For W2MoO9 (Cmmm) I look for the strain along [100] under uniaxial stress at which the mean nearest-neighbour distance comes to 1.9103 Å, within 0.0008 Å, using PBE calculations in VASP 6.6.1. Keep in mind that the only settings I am able to compute are -2, -1, 0, +1 and +2 %.

I begin at 0 %, which gives 1.9146 Å.

Since the value is too high and stretching a crystal usually moves its atoms apart, I shift to −2 %. The result there is 1.9053 Å.

If the value changed linearly, the target would be reached at about −0.9 %. The closest available setting is −1 %. It gives 1.9103 Å.

The result lies within the tolerance of the target, so I am done after three runs.

The table below lists all the runs I have just described, in the order in which I made them.

```
strain (%),mean nearest-neighbour distance (Å)
0,1.9146
-2,1.9053
-1,1.9103
```